## GaSe (P-6m2): band gap as controlled by number of layers

Target: a band gap of 1.11 eV ± 0.05 eV for GaSe (P-6m2). The setting varied is number of layers, and each run is a PBE+D3(BJ) calculation in VASP. The available settings are limited to 1, 2, 3 and 4 layers.

At 1 layer, the starting point, the result is 2.03 eV. The first run used a setting at one end of the available range, and its value was too high. Only settings on one side therefore remain, and the next is 2 layers, which gives 1.47 eV. That moved towards the target without reaching it. Going further, to 3 layers, yields 1.22 eV. The last step went in the right direction but not far enough, so the next run is at 4 layers, further on. It gives 1.09 eV. This meets the target within the tolerance, and the search finished after four runs.